Goal: one of 9 crystals that contain vanadium with a degree of spin polarisation near the Fermi level of 73 %, within 3 %. Candidates are calculated singly with LDA in SIESTA 5.4.2. Earlier calculations provide the mean nearest-neighbour distance for all candidates, as follows.

| candidate | mean nearest-neighbour distance (Å) |
|---|---|
| VTe2 (CdI2 type) | 2.67 |
| VSnO2 (R-3m) | 2.09 |
| VMoTeSe3 (P3m1) | 2.54 |
| Li4VO4 (I-4) | 1.81 |
| VFeO4 (Cmmm) | 1.85 |
| VPtS4 (P2/m) | 2.36 |
| VSnSeS3 (P3m1) | 2.49 |
| VPO4 (Cmmm) | 1.73 |
| VMnBi2Br2 (Pm) | 2.59 |

Earlier results for crystals that contain vanadium show that those with a larger mean nearest-neighbour distance mostly have a smaller value of degree of spin polarisation near the Fermi level. I use this to choose the next candidate.

The search begins with VSnSeS3. Its degree of spin polarisation near the Fermi level is 64 %. Since this falls short, the next candidate should have a smaller mean nearest-neighbour distance. I choose VPtS4, at 2.36 Å, and get 72 %. This crystal meets the target, and I end the search.